# Searching crystals that contain arsenic for a set minimum direct gap

Of 12 crystals that contain arsenic, we looked for one with a minimum direct gap of 1.4 eV to within 0.1 eV, calculating the minimum direct gap with r2SCAN+rVV10 in VASP for one candidate at a time. The mean atomic mass was already known for each candidate and is listed below.

\begin{tabular}{lr}
\hline
candidate & mean atomic mass (u) \\
\hline
In4AsP3 (Amm2) & 78 \\
SbAsTe2Se (R3m) & 106 \\
AlBAsN (P-6m2) & 32 \\
Ga2SbAs (Pmn2\_1) & 84 \\
In2AsP (Pmn2\_1) & 84 \\
NaMgAs (P4/nmm) & 41 \\
GaIn3As4 (Pmm2) & 89 \\
Al4AsP3 (Amm2) & 34 \\
LiAsSe2 (R-3m) & 60 \\
Al3SbAs2 (P3m1) & 59 \\
As2Se3 (C2/m) & 77 \\
Al3As2P (I-4m2) & 44 \\
\hline
\end{tabular}

Earlier results for crystals that contain arsenic showed that those with a higher mean atomic mass mostly had a smaller minimum direct gap, and this guided the choice. We started with GaIn3As4, which gave 0.2 eV. The value fell short of the target, so we moved to a lower mean atomic mass and took NaMgAs (41 u), which gave 1.7 eV. A straight line through the last two results put the target at a mean atomic mass of about 51 u. Of those left, Al3As2P came nearest, at 44 u, and gave 2.1 eV. For Al3As2P, the value went the wrong way, which showed that the mean atomic mass was not the only factor. We carried on. Since the result was too high, we chose In4AsP3, with a higher mean atomic mass of 78 u. It gave 0.8 eV. The linear estimate pointed to a mean atomic mass of about 62 u. Among the remaining candidates, LiAsSe2 was nearest with 60 u, and it gave 1.4 eV. That matched the target of 1.4 eV, so the search stopped after five runs.